Among 14 crystals that contain niobium, which one reaches a density of states near the Fermi level of 0.434 states/eV per atom, within 0.020 states/eV per atom? Calculations with PBEsol in the unnamed plane-wave code go through them one at a time. Earlier calculations already give the mean nearest-neighbour distance of each candidate:

| candidate | structure | mean nearest-neighbour distance (Å) |
|---|---|---|
| Nb2CuIr | Pmm2 | 2.72 |
| Nb2VCN2 | I4/mmm | 2.10 |
| NbCuPtRu | P4mm | 2.64 |
| NbIrRu2 | P4/mmm | 2.73 |
| TiNbSi2Ge2 | F222 | 2.57 |
| NbAlRhMo | P4mm | 2.66 |
| Nb3Cu | Cmmm | 2.69 |
| Ti2NbN3 | I4/mmm | 2.09 |
| Zr2TiNbN4 | P-6m2 | 2.19 |
| NbAu2 | I4/mmm | 2.82 |
| TiNbN2 | R3m | 1.98 |
| Nb2Si | CdI2 type | 2.53 |
| BaNbO3 | cubic perovskite | 2.21 |
| NbSn2SbO6 | Pmm2 | 2.03 |

Previous results for crystals that contain niobium point to a simple pattern. Where the mean nearest-neighbour distance is larger, the density of states near the Fermi level is mostly higher as well, and the search follows that. First up is NbIrRu2, which gives 0.909 states/eV per atom. The result is above the target. Moving to a smaller mean nearest-neighbour distance, we try Nb2VCN2 (2.10 Å), which gives 0.589 states/eV per atom. That is too high, so a crystal with a smaller mean nearest-neighbour distance is next: NbSn2SbO6, whose mean nearest-neighbour distance is 2.03 Å. It gives 0.238 states/eV per atom. A straight line through the last two results puts the target at a mean nearest-neighbour distance of about 2.07 Å. Of the crystals left, Ti2NbN3 comes nearest, at 2.09 Å, and gives 0.421 states/eV per atom. That matches 0.434 states/eV per atom closely enough, so this crystal is the one.